## Locating a crystal with a given work function among films that contain phosphorus

The task is to find, among 11 films that contain phosphorus, one with a work function of 3.0 eV within 0.1 eV. Candidates are calculated one after another using PBEsol in GPAW.

From previous calculations we already know the mean nearest-neighbour distance of each candidate. These values are collected in the following table.

```
candidate       crystal structure                    film  mean nearest-neighbour distance (Å)
TaNbP2(010)                  Pmm2                  11.6 Å                                2.472
Mn3P2Te(100)                    –  8 Å, Te at the surface                                2.337
MoAsP(010)                 Cmc2_1                   5.7 Å                                2.405
YP(001)                 rock salt                  16.8 Å                                2.772
TaVP2(100)                   Imm2                   6.4 Å                                2.353
Na3P(10-10)              P6_3/mmc                   8.5 Å                                2.695
Mo2AsP(100)                Pmn2_1                   8.2 Å                                2.409
ZrVP(100)                    Pnma                  13.1 Å                                2.486
Nb2AsP(010)                    Pc                   9.6 Å                                2.495
InBAsP(11-20)                P3m1                   5.6 Å                                2.103
Ta2NbP3(10-10)              P-62m                   9.9 Å                                2.482
```

In earlier results for films that contain phosphorus, crystals with a larger mean nearest-neighbour distance have usually had a smaller work function. The search makes use of this trend. For Mn3P2Te(100), the first candidate, the calculated work function is 4.5 eV. The value lies above the target, and the next choice is therefore Na3P(10-10), with a larger mean nearest-neighbour distance of 2.695 Å. Its result is 3.0 eV. This is the crystal we were looking for, so the search stops here.